Which pressure gives Cr (bcc) the lattice parameter a we want?

For Cr (bcc), which pressure gives a lattice parameter a of 2.792 Å, within 0.001 Å? I find out by running PBEsol calculations in VASP 6.6.1. You can choose among 0, 3, 6 and 9 GPa, since these are the settings at which runs can be done.

I begin with 0 GPa, which yields 2.811 Å. With the value too high, I look at what we know: pressure usually shortens the lattice parameters. This points me to 6 GPa, and that run gives 2.793 Å. This meets the target of 2.792 Å within the tolerance, and the search stops.